The task is to find the pressure at which the change in volume per atom of GeSb2Se4 (I-4m2) reaches -7.418 %, within 0.300 %. We answer this with PET-OMAD-S calculations in UPET 0.3.1. The available settings are 1.5, 3, 4.5 and 6 GPa. Calculations at any other setting cannot be requested.

At 6 GPa, the first calculation gives -8.341 %. Since the first run already sat at one end of the range and fell short, the search can only continue in one direction. The next run uses 4.5 GPa and returns -6.604 %. At this point the search has run out of settings to try. The results for 4.5 GPa and 6 GPa, which sit next to each other, lie on either side of -7.418 %, but both fall outside the tolerance. We report 4.5 GPa as the closest, with -6.604 %, and note that linear interpolation would place the target near 5.2 GPa.